### Dependence of the band gap of ZrHf2Se6 (P-3m1) on the biaxial strain in the (0001) plane

To determine the biaxial strain in the (0001) plane at which ZrHf2Se6 (P-3m1) attains a band gap of 0.24 eV, within 0.01 eV, a series of PBE+D3(BJ) calculations was carried out in VASP 6.6.1. Calculations are available only at -2.4, 0, +1.2 and +2.4 %, so the search is confined to these settings.

The value obtained at 0 %, the starting point, is 0.15 eV.

Since the value falls short of the target and one run gives no indication of direction, the next calculation is placed at +1.2 %, yielding 0.19 eV.

According to a linear estimate from the last two runs, the target lies near +2.7 %. At +2.4 %, the nearest setting available, the calculation yields 0.23 eV.

This lies within the tolerance, and the search ended there.